Finding a wanted band gap among crystals of space group P-4m2

The question is which of 12 crystals of space group P-4m2 has a band gap of 2.910 eV, within 0.100 eV. I calculated the band gap for one candidate at a time, with PBE0 in VASP. I took structures that had already been relaxed with PBEsol. The candidates and their known mean atomic mass:

| candidate | mean atomic mass (u) |
|---|---|
| GaAlN2 | 31.2 |
| AlGaBi2 | 128.7 |
| Ga3InN4 | 47.5 |
| MgHgS2 | 72.3 |
| Cu2IBr | 83.5 |
| GaAlAs2 | 61.6 |
| ZrTi3O8 | 30.2 |
| ScInN2 | 46.9 |
| Hf2NiPtGe2 | 126.0 |
| HfTiO4 | 48.4 |
| GaInP2 | 61.6 |
| NaTiCuN2 | 32.5 |

Earlier results for crystals of space group P-4m2 show that those with a higher mean atomic mass mostly have a smaller band gap. I used that to choose among the candidates.

1. The first candidate is AlGaBi2. Its band gap comes out as 0.665 eV.
2. The value is too low. Next came MgHgS2, with a lower mean atomic mass of 72.3 u. That gives 2.852 eV.

That matches the target of 2.910 eV. The search ends with this crystal, after two runs.